### Adjustment of biaxial strain in the (001) plane to reach a set mean nearest-neighbour distance for NbMoN2 (Cm)

The question was at which biaxial strain in the (001) plane the mean nearest-neighbour distance of NbMoN2 (Cm) would be 2.1733 Å, with a tolerance of 0.0020 Å. It was answered by runs with PET-MAD-S 1.6 in UPET 0.3.1. The runs were restricted to the following settings: -2, -1, 0, +1 and +2 %.

The first run, at 0 %, gave 2.1804 Å. The result up to this point was too high. Because stretching a crystal usually moves its atoms apart, the setting was changed to −1 %. This gave 2.1691 Å. The search ended without a matching setting. Between −1 % and 0 %, which were adjacent, the results bracketed 2.1733 Å without either lying within the tolerance. The nearest value, 2.1691 Å, belonged to −1 %. A straight line through both results crossed 2.1733 Å near −0.6 %.